**Pressure required for a target volume per atom of Co2Sn3Pb (Fmm2)**

Target: a volume per atom of 17.71 Å³ for Co2Sn3Pb (Fmm2), within 0.06 Å³, set by pressure. Runs use r2SCAN+SOC in the unnamed code. The accessible settings are limited to 0, 2, 4, 6 and 8 GPa.

Starting at 0 GPa gives 18.64 Å³. So far the value is too high, and pressure lowers the volume per atom. This points to 2 GPa, which gives 18.30 Å³. By a straight line through the last two results, the target lies at about 5.5 GPa. Run at the nearest setting, 6 GPa: 17.73 Å³. This meets the target within the tolerance, and no further runs are needed.